Finding the strain along [001] under uniaxial stress that gives InSb (zinc blende) the wanted transverse strain

The question is simple to state: what strain along [001] under uniaxial stress gives InSb (zinc blende) a transverse strain of 0.445 %, to within 0.080 %? Calculations with PET-OMat-S in UPET 0.3.1 provide the answer. The settings at which I am able to carry out runs are -2, -1, +1 and +2 %.

I begin at +1 %, which gives -0.360 %. My result is too low at this point. Since a crystal that is stretched in one direction usually shrinks across it, the next setting should be -2 %. It gives 0.800 %. From the last two runs, a straight line suggests about -1.1 %. I take -1 %, the nearest available setting, which gives 0.401 %. This is within the tolerance, so the search ends here.